**Setting the minimum direct gap of WMo2Si6 (C222) by variation of strain along [010] under uniaxial stress**

Calculations (HSE06, VASP) are used to find at which strain along [010] under uniaxial stress the minimum direct gap of WMo2Si6 (C222) equals 1.053 eV, to within 0.004 eV. Relaxation of the structures had been done with PBEsol in advance. Only the settings -4.5, -3, -1.5 and 0 % are available for calculation.

At -1.5 %, 1.095 eV is obtained. This is too high. The direction is not known from one run, so a second run is made at 0 %. It gives 1.096 eV. Wrong direction. A run on the other side, at -3 %, gives 1.054 eV. This meets the target of 1.053 eV within the tolerance. No further runs were made.